**Finding the strain along [11-20] under uniaxial stress that gives ZrSe2 (CdI2 type) a chosen density**

This section records a search for the strain along [11-20] under uniaxial stress at which the density of ZrSe2 (CdI2 type) equals 5.77 g/cm³ to within 0.01 g/cm³. All runs used PBE+D3(BJ) in GPAW. The answer has to come from runs at -1.6, -0.8, 0, +0.8 and +1.6 %, as I cannot run at any other setting.

The first run, at -0.8 %, gives 5.73 g/cm³. The current value is too low. From physics, stretching a crystal usually lowers its density. The next setting is therefore -1.6 %, and there the value is 5.76 g/cm³. That result lies close enough to the target of 5.77 g/cm³, and the search stops after two runs.